**Finding the pressure at which ZnCd5SeS5 (P3m1) reaches a target lattice parameter a**

For ZnCd5SeS5 (P3m1), we look for the pressure that gives a lattice parameter a of 4.140 Å within 0.002 Å. Each run is a calculation with PBE in Quantum ESPRESSO. Runs are available at 0, 0.5, 1 and 1.5 GPa and at no other settings.

We begin at 0 GPa and obtain 4.166 Å. Because the current value is too high and pressure usually shortens the lattice parameters, the setting is moved accordingly. The run at 0.5 GPa gives 4.152 Å.

The last two runs suggest, by a linear estimate, a setting of about 0.93 GPa. The closest one available is 1 GPa, and it yields 4.139 Å. This agrees with the target of 4.140 Å within the tolerance, which concludes the search after three runs.